Screening crystals of space group Cm that contain phosphorus for a chosen shear modulus

Among 12 crystals of space group Cm that contain phosphorus, we seek one whose shear modulus is 43.24 GPa, to within 0.70 GPa. Each candidate is calculated in turn with MACE-MPA-0+D3(BJ), using MACE 0.3.16. Earlier calculations provide the formation energy for every candidate. These values are collected below.

\begin{tabular}{lr}
\hline
candidate & formation energy (eV/atom) \\
\hline
In6SbAsP4 & -0.151 \\
Al3In3Sb2As2P2 & -0.227 \\
Al8AsP7 & -0.565 \\
Al5GaAs4P2 & -0.455 \\
Al5InAs5P & -0.400 \\
Ga5InP6 & -0.352 \\
Al3In3Sb3As2P & -0.156 \\
SiGeP2 & -0.075 \\
Ge2AsP & -0.009 \\
In6SbAs2P3 & -0.146 \\
Ga3In3AsP5 & -0.263 \\
Ga6Sb3As2P & -0.194 \\
\hline
\end{tabular}

Among crystals of space group Cm that contain phosphorus, a higher formation energy has mostly gone together with a lower shear modulus in earlier results. We use this tendency to choose among the candidates.

For In6SbAs2P3, the first candidate, the shear modulus is found to be 22.88 GPa. As the result is too low, we proceed to Al8AsP7, whose formation energy of -0.565 eV/atom is lower. The calculation gives 42.87 GPa. The value is within the tolerance of the target, and this crystal is the one sought.